We look for the biaxial strain in the (0001) plane that brings the in-plane stress of SiO2 (P6_222) to -3.0 GPa, within 0.3 GPa, calculating each setting with PBE in VASP. The settings available for the runs are -2, -1, +1 and +2 %, and no others.

The first run, at +2 %, gives 2.9 GPa. The current value is too high. From physics, more stretching needs more tensile stress. That points us to +1 %, and the run gives 1.5 GPa. From the last two runs, a linear estimate points to -2.2 %. Rounding to the nearest available setting, we run at -2 % and obtain -2.9 GPa. The result matches the target within the tolerance, so we stop here.